Using PBEsol in GPAW, we calculate the mean nearest-neighbour distance of 14 crystals that contain oxygen one by one until we find a value within 0.020 Å of 2.004 Å.

For each candidate the mean atomic mass is known in advance. The values are as follows.

```json
[
  {"candidate": "In3BrO4", "structure": "P4/mmm", "mean atomic mass (u)": 61},
  {"candidate": "Lu2TaNbO8", "structure": "P2", "mean atomic mass (u)": 63},
  {"candidate": "ZrHfCd2O6", "structure": "R3", "mean atomic mass (u)": 59},
  {"candidate": "Na2MoO4", "structure": "spinel", "mean atomic mass (u)": 29},
  {"candidate": "BaSn2PbO6", "structure": "Imm2", "mean atomic mass (u)": 68},
  {"candidate": "TiSnPb2O6", "structure": "P4mm", "mean atomic mass (u)": 68},
  {"candidate": "Y4HfTi3O14", "structure": "R-3m", "mean atomic mass (u)": 41},
  {"candidate": "ZrSiO4", "structure": "Cmmm", "mean atomic mass (u)": 31},
  {"candidate": "Ta2O5", "structure": "I4/mmm", "mean atomic mass (u)": 63},
  {"candidate": "Hf3SnO8", "structure": "Cmmm", "mean atomic mass (u)": 65},
  {"candidate": "LuYO3", "structure": "P6_3/mmc", "mean atomic mass (u)": 62},
  {"candidate": "Ca2BiSbO6", "structure": "C2/m", "mean atomic mass (u)": 51},
  {"candidate": "Sr4Bi2O", "structure": "I4/mmm", "mean atomic mass (u)": 112},
  {"candidate": "La2VCuO6", "structure": "P4/mmm", "mean atomic mass (u)": 49}
]
```

For crystals that contain oxygen, previous results indicate that the mean nearest-neighbour distance mostly rises with the mean atomic mass: a higher mean atomic mass tends to mean a larger mean nearest-neighbour distance. The choice of candidate follows this trend. First up is Sr4Bi2O, with a calculated mean nearest-neighbour distance of 2.860 Å. To bring the value down toward the target, we try a lower mean atomic mass. Y4HfTi3O14, at 41 u, gives 2.025 Å. According to a straight line through the two most recent results, the target corresponds to a mean atomic mass of about 39 u. The candidate closest to this value is ZrSiO4, with 31 u, and it produces 1.857 Å. The search ends without a result. Its guiding rule points to a mean atomic mass in the range 31 u to 41 u, but the list of untried candidates contains nothing in that range. For reference, the closest value obtained was 2.025 Å, for Y4HfTi3O14.